I tried to determine the strain along [001] under uniaxial stress at which CdSe (rock salt) reaches a density of 7.02 g/cm³, allowing a deviation of 0.01 g/cm³. All runs were done with AM05 in VASP 6.6.1. Only -1.5, -0.75, 0, +0.75 and +1.5 % could be used as settings in my runs.

My first run, at 0 %, gave 7.06 g/cm³. Because stretching a crystal usually lowers its density, and my value was too high, I tried +0.75 % next and obtained 7.04 g/cm³. Using the last two runs for a linear estimate, I expected the target at roughly +1.50 %. At +1.5 %, the closest setting I had, the result was 7.02 g/cm³. Since this lies within the tolerance, I took it as the final result and stopped.